To find which of 9 sheets that contain tellurium reaches a minimum direct gap of 0.896 eV within 0.005 eV, calculations with LDA in SIESTA are made candidate by candidate. Values of the mean nearest-neighbour distance for all candidates are available from earlier calculations and appear below.

| candidate | form | mean nearest-neighbour distance (Å) |
|---|---|---|
| W2TeS3 | 2 layers | 2.44 |
| GaInTeSe | 2 layers | 2.60 |
| Bi2TeSe2 | parallel, Se over Se | 2.94 |
| Sb2Te2Se | 3 layers | 2.96 |
| As2Te3 | single layer | 2.74 |
| GaTe | 4 layers | 2.53 |
| GeTe | single layer | 2.72 |
| Sb4Te5Se | single layer | 2.99 |
| MoTe4Br | 2 layers | 2.77 |

Since earlier results for sheets that contain tellurium show a larger mean nearest-neighbour distance mostly going with a smaller minimum direct gap, the candidates are chosen accordingly.

1. The first candidate is GeTe, and its minimum direct gap comes out as 0.829 eV.
2. Too low a result calls for a smaller mean nearest-neighbour distance, and GaTe, with 2.53 Å, gives 0.944 eV.
3. By a linear estimate from the last two results, the target corresponds to a mean nearest-neighbour distance of about 2.61 Å. The closest remaining candidate, GaInTeSe at 2.60 Å, gives 0.900 eV.

Since this is within the tolerance of the target value, this crystal is the one that was looked for, found after three runs.